### Looking through crystals that contain oxygen for a given effective electron mass

The aim is to find, among 8 crystals that contain oxygen, a crystal whose effective electron mass is 0.540 mₑ within 0.010 mₑ. We calculate one candidate after another, using PBE+D3 in CP2K 2026.2.

Earlier calculations provide the minimum direct gap of every candidate. We collect them in the following table.

```
candidate       minimum direct gap (eV)
MgGeO3 (Pnma)                     2.537
LiBiO3 (R-3)                      1.131
AlGaIn2O6 (R3)                    2.041
BPO4 (I-4)                        7.593
GaPO4 (I-4)                       4.891
Ge2CO2 (I-4m2)                    1.384
MgCdAs2O7 (C2)                    2.240
ZnSn3O4 (Amm2)                    2.006
```

Among crystals that contain oxygen, a larger minimum direct gap has mostly gone together with a larger effective electron mass in earlier results. This helps us decide which candidate to try.

BPO4 goes first, with an effective electron mass of 0.585 mₑ. Too high, so we move to a smaller minimum direct gap and try MgGeO3 (2.537 eV). Its result is 0.352 mₑ. That is too low, so next comes a crystal with a larger minimum direct gap: GaPO4, whose minimum direct gap is 4.891 eV. It gives 0.564 mₑ. No untried candidate has a minimum direct gap between 2.537 eV and 4.891 eV, which is where the results so far and the search rule place the wanted crystal. The search therefore closes here, after three runs, with GaPO4's 0.564 mₑ as the closest result.